## Tuning the density of VPtS4 (P2/m) by pressure

The aim is to find the pressure that brings the density of VPtS4 (P2/m) to 6.08 g/cm³, within 0.01 g/cm³. Each run is a PBE+D3(BJ) calculation in VASP. For reference, the available settings are 0, 0.5, 1 and 2 GPa, and no others.

We begin at 0.5 GPa, which gives 6.03 g/cm³. A value that is too low calls for a change of setting, and pressure raises the density. The next choice is 1 GPa, with a result of 6.09 g/cm³. That is close enough to the target of 6.08 g/cm³, and the search stops here.